Locating a chosen minimum optical phonon frequency among crystals that contain copper

Among 11 crystals that contain copper, we look for one whose minimum optical phonon frequency comes to 129.4 cm⁻¹, allowing 4.0 cm⁻¹. The minimum optical phonon frequency is obtained with PBEsol in GPAW, candidate by candidate.

The table that follows lists the bulk modulus of each candidate, taken from earlier calculations.

| candidate | bulk modulus (GPa) |
|---|---|
| Al2CuRh (P4/mmm) | 164.13 |
| Cu2HgSiTe3S (Cm) | 59.93 |
| TaAl2Cu (P4/mmm) | 153.54 |
| GaCuHg2S4 (I-4) | 72.24 |
| Al3Cu (P4/mmm) | 99.71 |
| ScCuTeO (Pmm2) | 81.96 |
| CuInS2 (P-4m2) | 76.90 |
| InCuSeS (Pmm2) | 69.99 |
| CuIr2 (I4/mcm) | 282.44 |
| Al3CuAg (P3m1) | 100.77 |
| CuAgCl2 (P-4m2) | 47.11 |

For crystals that contain copper, earlier results link a higher bulk modulus to a higher minimum optical phonon frequency in most cases. The choice of the next candidate follows this rule.

We begin with CuInS2, which gives 64.5 cm⁻¹. Since the value falls short of the target, the search moves to Al2CuRh, whose bulk modulus of 164.13 GPa is higher. Its result is 131.5 cm⁻¹. With this result inside the tolerance, the search among the crystals stops here.